Which of 9 crystals that contain molybdenum reaches a density of 7.677 g/cm³ within 0.300 g/cm³? We answer this by calculating each candidate in turn with MACE-MPA-0 in MACE.

We start from the mean atomic mass, which the table gives for each candidate.

<table>
<tr><th>candidate</th><th>mean atomic mass (u)</th></tr>
<tr><td>Ta2W2Mo (Fmm2)</td><td>165.11</td></tr>
<tr><td>RuMo4 (I4/mmm)</td><td>96.97</td></tr>
<tr><td>TaCo3Ir3Mo (Amm2)</td><td>128.79</td></tr>
<tr><td>TaNbMo (P3m1)</td><td>123.27</td></tr>
<tr><td>KIn2MoF6 (Fm-3m)</td><td>47.87</td></tr>
<tr><td>MoC (WC type)</td><td>53.98</td></tr>
<tr><td>CoRu2Mo (P-6m2)</td><td>89.26</td></tr>
<tr><td>NbMo3 (Cu3Au type)</td><td>95.19</td></tr>
<tr><td>MoSiGe (C2/m)</td><td>65.55</td></tr>
</table>

Among crystals that contain molybdenum, a higher mean atomic mass mostly goes with a higher density, according to earlier results. The search uses this to pick the next candidate.

Our first calculation, on TaNbMo, returns 11.858 g/cm³. The result exceeds the target. We therefore pick CoRu2Mo, whose mean atomic mass is lower at 89.26 u, and obtain 10.920 g/cm³. Too high. The next candidate, MoSiGe, has a lower mean atomic mass (65.55 u) and yields 7.513 g/cm³. That matches the target of 7.677 g/cm³, and the search stops after three runs.